For Ni3PdSi4 (Pm), I searched for the share of Ni replaced by Ir that brings the lattice parameter a to 5.297 Å ± 0.010 Å. All runs used r2SCAN in the unnamed plane-wave code. The available settings are limited to 0, 16.7, 50, 83.3 and 100 %, and I have no runs at any other value.

I began with a run at 83.3 %, which gave 5.424 Å. With the value too high and only one run done, I chose 100 % as a probe. It gave 5.489 Å. From a straight line through the last two runs I expected the target near 51 %. The run at 50 %, the nearest setting, gave 5.367 Å. A straight line through the last two runs reaches the target at about 21 %. The nearest available setting is 16.7 %, which gave 5.291 Å. The result lies within the tolerance of the target, so no further runs are needed.